The task is to identify which of 15 crystals that contain iron has a Debye temperature within 20 K of 515 K, calculating the Debye temperature with MACE-MPA-0 in MACE 0.3.16 for one candidate at a time. For each candidate, the mean nearest-neighbour distance is known from earlier calculations:

```json
[
  {"candidate": "Fe2GeSeS2 (Pc)", "mean nearest-neighbour distance (Å)": 2.235},
  {"candidate": "ScFeBi2O6 (R-3)", "mean nearest-neighbour distance (Å)": 2.148},
  {"candidate": "MnFe2Ni3 (P2/m)", "mean nearest-neighbour distance (Å)": 2.520},
  {"candidate": "FeCoNi5Pd (P4/mmm)", "mean nearest-neighbour distance (Å)": 2.506},
  {"candidate": "Fe2Co2Ni (R3m)", "mean nearest-neighbour distance (Å)": 2.494},
  {"candidate": "MnFePt (Fmm2)", "mean nearest-neighbour distance (Å)": 2.637},
  {"candidate": "Fe2Co2Ni7Cu (P-4m2)", "mean nearest-neighbour distance (Å)": 2.490},
  {"candidate": "Fe3Mo (Cu3Au type)", "mean nearest-neighbour distance (Å)": 2.542},
  {"candidate": "Fe3Ni5 (Pm)", "mean nearest-neighbour distance (Å)": 2.498},
  {"candidate": "MnFe3NiPt3 (P2/m)", "mean nearest-neighbour distance (Å)": 2.605},
  {"candidate": "Fe3CoB4 (Pm)", "mean nearest-neighbour distance (Å)": 1.957},
  {"candidate": "FeCoNi2B2 (Fmm2)", "mean nearest-neighbour distance (Å)": 2.133},
  {"candidate": "Fe7Ni2 (P-31m)", "mean nearest-neighbour distance (Å)": 2.526},
  {"candidate": "FeCo2Ni4Pd (P-4m2)", "mean nearest-neighbour distance (Å)": 2.509},
  {"candidate": "Al3FeO6 (R3)", "mean nearest-neighbour distance (Å)": 1.894}
]
```

Earlier results show a trend for crystals that contain iron. Those whose mean nearest-neighbour distance is larger mostly have a lower Debye temperature, and this guides the selection.

1. Candidate 1, Fe3CoB4, yields 780 K.
2. That is too high, so a crystal with a larger mean nearest-neighbour distance comes next: Fe2Co2Ni7Cu, with a mean nearest-neighbour distance of 2.490 Å. It gives 494 K.
3. Since the value is below the target, the next candidate has a smaller mean nearest-neighbour distance: Fe2GeSeS2 at 2.235 Å, giving 505 K.

This value matches the target of 515 K within the tolerance, so the search ends with this crystal.